I search for the share of Sb replaced by As at which the lattice parameter c of Li3Sb (P6_3/mmc) comes to 7.87 Å, accepting a deviation of 0.02 Å. Each run is a PBEsol calculation in GPAW 26.7.0. Runs are only possible at 0, 33.3, 50, 83.3 and 100 %.

My first calculation is at 33.3 %, and the result is 8.12 Å.

Too high. I need a second run to see which way to move, and at 83.3 % I obtain 7.87 Å.

The result lies within the tolerance, and I end the search.